At which biaxial strain in the (110) plane does BAs (zinc blende) attain a Young's modulus of 269 GPa within 2 GPa? I address this question with PBEsol in Quantum ESPRESSO. I could only run calculations at -1.2, 0, +1.2 and +2.4 %, so the answer is restricted to these settings.

I start at 0 % and obtain 295 GPa.

The value so far exceeds the target. To find the right direction, I make a second run at +2.4 % and find 268 GPa.

This is close enough to 269 GPa to meet the tolerance, and I stopped there.

Interpolated between the runs, the exact value of 269 GPa lies at about +2.31 %.